For CsPbBr3 (Amm2), we look for the strain along [010] under uniaxial stress that brings the band gap to 2.198 eV, to within 0.006 eV, using r2SCAN+rVV10 calculations in VASP 6.6.1. Before these calculations, the crystal structures were relaxed with PBEsol. The available settings are limited to -1.2, 0, +1.2 and +2.4 %.

We start at 0 %, which gives 2.098 eV. That is below the target, and a single run does not show which way to move, so a second run is made at -1.2 %. It gives 2.071 eV. Since the last step made things worse, we switch to +1.2 %, on the opposite side. The result is 2.132 eV.

That moved in the right direction, though not far enough. Going on to +2.4 % gives 2.200 eV. Close enough to 2.198 eV, so no further runs are needed. To hit 2.198 eV exactly, interpolation between the runs suggests about +2.36 %.